# Finding a crystal with a given bulk modulus among crystals that contain palladium

We look for a crystal among 12 crystals that contain palladium whose bulk modulus is 193 GPa, to within 4 GPa. Candidates are calculated one by one with PET-OMat-S in UPET.

The volume per atom of each candidate is known from earlier calculations and is listed below.

| candidate | volume per atom (Å³) |
|---|---|
| CoPdSiGe (P4mm) | 13.702 |
| NiPd2IrGe2 (P4/nmm) | 15.022 |
| Fe5Co2PdPt2 (P4/mmm) | 12.962 |
| Co2NiPdSi4 (P1) | 11.861 |
| NiPd2PtSiGe3 (Pm) | 15.629 |
| MnFe9PdPt (Pm) | 12.413 |
| MnCoPdPt5 (Pmm2) | 14.816 |
| CoNi6Pd (P4/mmm) | 11.398 |
| MnPd4 (I4/mmm) | 15.106 |
| MnFe2Ni6Pd3 (Pmm2) | 12.394 |
| Cd3Pd3Sb2 (Pm) | 20.396 |
| FeCo2Pd4 (R-3m) | 13.809 |

We rely on a trend seen in earlier results for crystals that contain palladium. Those with a larger volume per atom mostly have a lower bulk modulus.

First we calculate CoPdSiGe, which gives 156 GPa.

The value lies below the target. The next candidate, CoNi6Pd, has a smaller volume per atom of 11.398 Å³ and yields 195 GPa.

So this is the crystal that was looked for, and no further candidates need to be checked.